My goal was a density of 9.39 g/cm³ for MnFeNi3Pd3 (Amm2), within 0.02 g/cm³, by adjusting the biaxial strain in the (001) plane. I did the calculations in UPET 0.3.1 at the PET-OMat-S level. Runs are possible only at -1.5, 0, +1.5 and +3 %.

My first run, at 0 %, gave 9.60 g/cm³. The value so far was too high. Since stretching a crystal usually lowers its density, I knew which side to go to, and the next run at +3 % gave 9.40 g/cm³. This is close enough to 9.39 g/cm³, and the search ended with that run.